We search 11 crystals of four elements for a minimum direct gap of 0.418 eV, allowing 0.100 eV. One candidate at a time is calculated with r2SCAN in the unnamed code. All calculations start from structures that had been relaxed with PBE+D3(BJ). Known values of the mean atomic mass for the candidates are listed here.

| candidate | structure | mean atomic mass (u) |
|---|---|---|
| LiLaSO | P4/nmm | 48 |
| KYI2F2 | R3m | 70 |
| TiPtSnSe6 | Cm | 93 |
| CdHgH3F | Amm2 | 56 |
| MgHgH3F | Amm2 | 41 |
| ZrHfSi2O8 | C2/m | 38 |
| TiSn2Se3S3 | P3m1 | 69 |
| Ta2PtP3F3 | Cm | 79 |
| LiBiSO | P4/nmm | 66 |
| Zr2Cd2P3Cl3 | C2/m | 61 |
| Mo2TeSe2S | P3m1 | 85 |

Earlier results hold a useful trend for crystals of four elements. Their minimum direct gaps mostly fall as their mean atomic masses rise, so a higher mean atomic mass points to a smaller minimum direct gap, and this guides the choice.

We start with KYI2F2 and obtain 0.941 eV.

Above the target: the next choice is Ta2PtP3F3, with a higher mean atomic mass of 79 u, giving 0.687 eV.

The value exceeds the target. A crystal with a higher mean atomic mass is next, Mo2TeSe2S with 85 u, and it gives 0.868 eV.

Against the rule of thumb, Mo2TeSe2S moved the value away from the target. The mean atomic mass alone does not decide the outcome. To bring the result down, a crystal with a higher mean atomic mass is chosen, namely TiPtSnSe6 at 93 u, and it yields 0.362 eV.

This is the crystal sought. It was found after four runs.